The task here is to find the shear strain between [1-100] and [0001] at which the mean nearest-neighbour distance of Pd (hcp) comes to 2.744 Å, within 0.005 Å. We answer it by calculation with CHGNet 0.3.0 in the chgnet package. We are restricted to the settings 0, +2.25, +4.5 and +6.75 %, since these are the only ones for which calculations can be run.

We begin at +6.75 % and obtain 2.717 Å.

A value that is too low at the very edge of the range leaves only one side to search. Of the settings on that side, +2.25 % comes next. It gives 2.760 Å.

The last two runs, joined by a straight line, point to roughly +3.9 %. At +4.5 %, the nearest available setting, the result is 2.734 Å.

Neither +2.25 % nor +4.5 % gives a result within the tolerance, although the target of 2.744 Å lies between them and they are neighbours among the available settings. Of the two, +4.5 % is closer, at 2.734 Å. Drawing a straight line between the two results, one reaches the target at about +3.6 %.

For reference, the runs are gathered below in the sequence in which they were performed.

```
strain (%),mean nearest-neighbour distance (Å)
6.75,2.717
2.25,2.760
4.5,2.734
```